## Choosing the biaxial strain in the (010) plane that gives TaFePb2O6 (Pmm2) a target density of states near the Fermi level

Problem: at which biaxial strain in the (010) plane does the density of states near the Fermi level of TaFePb2O6 (Pmm2) reach 0.25 states/eV per atom, within 0.01 states/eV per atom? We answer this with PBE calculations in GPAW. Calculations are available only at the following settings: -2, -1, 0, +1 and +2 %.

We begin at -2 % and obtain 0.27 states/eV per atom. Our first choice was an extreme setting, and it produced a value that is too high. Only one side of the range is left to search. Running 0 % gives 0.21 states/eV per atom. Fitting a straight line to the last two results puts the target at roughly -1.3 %. Running at -1 %, the nearest setting, gives 0.25 states/eV per atom. Here the result meets the target within the tolerance, and the search is complete after three runs.